At what pressure does the lattice parameter c of MnGa2SiO6 (P-6m2) come to 11.76 Å (within 0.02 Å)? To find out, we ran PBEsol calculations in VASP. The available settings are 0, 3, 6 and 9 GPa, and no others can be run.

The first run, at 0 GPa, gives 12.14 Å. So far the result is too high. The physics helps here: pressure usually shortens the lattice parameters. Following that, we go to 3 GPa, which gives 11.98 Å. The last two runs, joined by a straight line, point to about 7.1 GPa. So we take 6 GPa, the closest available setting, which gives 11.86 Å. Drawing a straight line through the last two results puts the target near 8.5 GPa. We run the closest setting, 9 GPa, and get 11.75 Å. That lands within the tolerance, so we are done after four runs.